## Finding the biaxial strain in the (0001) plane that gives Al (P6_3/mmc) a chosen Fermi velocity

This search looks for the biaxial strain in the (0001) plane that gives Al (P6_3/mmc) a Fermi velocity of 13.69 ×10⁵ m/s, to within 0.01 ×10⁵ m/s. Each run is an r2SCAN calculation in VASP. The possible settings are 0, +1, +2 and +3 %. Values between them were not calculated.

The first run, at 0 %, gives 13.77 ×10⁵ m/s. A result that is too high at an extreme setting leaves settings on one side only. The search therefore continued with +1 %. This run gave 13.69 ×10⁵ m/s. The value is within the tolerance of the target, so the search stopped.